Memo: electron affinity requirement and candidate selection among films that contain hafnium

Using the unnamed code with r2SCAN, 13 films that contain hafnium are screened one at a time for an electron affinity of 2.41 eV, within 0.10 eV.

Known values of the band gap, from earlier calculations, are as follows.

\begin{tabular}{lrrr}
\hline
candidate & crystal structure & film & band gap (eV) \\
\hline
Hf2CN4(11-20) & P-3m1 & 3.5 Å & 1.9 \\
KLaHf2O6(100) & I-42m & 5.7 Å & 4.2 \\
Ba2HfSe4(100) & I4/mmm & 12.8 Å & 1.0 \\
ZrHfO4(100) & P2\_1 & 10.2 Å & 4.0 \\
La2MgHfO6(11-20) & R-3 & 5.7 Å & 4.1 \\
Y2Hf2O7(010) & C2/m & 14.1 Å & 4.1 \\
HfGeO4(101) & I4\_1/a & 8.8 Å & 4.0 \\
ZrHfC2(10-10) & R-3m & 3.8 Å & 0.6 \\
ZrHf3O8(100) & Cmmm & 10.3 Å & 3.1 \\
Hf2Ti2TeO7(100) & – & 12 Å, Te at the surface & 0.6 \\
Na2HfZnO4(010) & C2/m & 6.3 Å & 2.8 \\
BaHfAs2(11-20) & R-3m & 4.0 Å & 1.3 \\
Sr2HfSnO6(100) & I4/m & 8.7 Å & 3.1 \\
\hline
\end{tabular}

As earlier results for films that contain hafnium show, a larger band gap usually means a smaller electron affinity. Candidates are chosen with this in mind.

Ba2HfSe4(100) was calculated first and gives 3.57 eV.

That is too high, so a crystal with a larger band gap is next: ZrHf3O8(100), with a band gap of 3.1 eV. It gives 4.15 eV.

ZrHf3O8(100) goes against the rule of thumb, showing that band gap does not fully determine the result. Further candidates follow. Next, KLaHf2O6(100), picked for its larger band gap of 4.2 eV because the last value was too high. It returns 1.30 eV.

That is too low, so a crystal with a smaller band gap is next: HfGeO4(101), with a band gap of 4.0 eV. It gives 2.44 eV.

Target of 2.41 eV met. This crystal is the one the search was after.